Which of 15 crystals that contain tantalum has a formation energy of -1.184 eV/atom, within 0.100 eV/atom? The formation energy is calculated for one candidate at a time with LDA in Quantum ESPRESSO. The volume per atom of each candidate is known from earlier calculations and is listed below.

\begin{tabular}{lrr}
\hline
candidate & structure & volume per atom (Å³) \\
\hline
TaSiC2 & Pm & 11.8 \\
Zr2TaNbN4 & P-6m2 & 10.8 \\
Li2TaSe2 & P-4m2 & 19.1 \\
Ta2C & CdI2 type & 13.4 \\
LaYTa2O8 & P2 & 12.5 \\
Ta2N & P-31m & 12.8 \\
TaWN & R-3m & 12.3 \\
Ta2WN3 & P-6 & 10.9 \\
ZrTaC2 & P4/mmm & 11.5 \\
HfTaN2 & P-6m2 & 10.6 \\
TaVS5 & Pm & 19.4 \\
TaPt & P4/mmm & 15.5 \\
Ta2GeSnC2 & P3m1 & 16.4 \\
TaAl2Cu & P4/mmm & 14.2 \\
NaTaO3 & cubic perovskite & 11.9 \\
\hline
\end{tabular}

Among crystals that contain tantalum, a larger volume per atom has in earlier results mostly gone together with a higher formation energy. The search makes use of this tendency. Zr2TaNbN4 is calculated first. Its formation energy is -1.831 eV/atom. Being too low, the last result points to a larger volume per atom. LaYTa2O8, with 12.5 Å³, is calculated next and gives -3.612 eV/atom. Against expectation, LaYTa2O8 gives a value further from the target. Volume per atom evidently does not decide the outcome alone, and the search proceeds. Since the value falls short of the target, the next candidate has a larger volume per atom. This is Li2TaSe2 (19.1 Å³), which yields -0.484 eV/atom. The result is too high, so a crystal with a smaller volume per atom is taken next: Ta2GeSnC2, with a volume per atom of 16.4 Å³. It gives 0.400 eV/atom. For Ta2GeSnC2, the result departs from the target despite the trend, which indicates that factors other than volume per atom play a part. The search goes on. Since the value exceeds the target, the next candidate has a smaller volume per atom. This is Ta2N (12.8 Å³), which yields -1.253 eV/atom. With this result inside the tolerance, the crystal is identified and the search stops.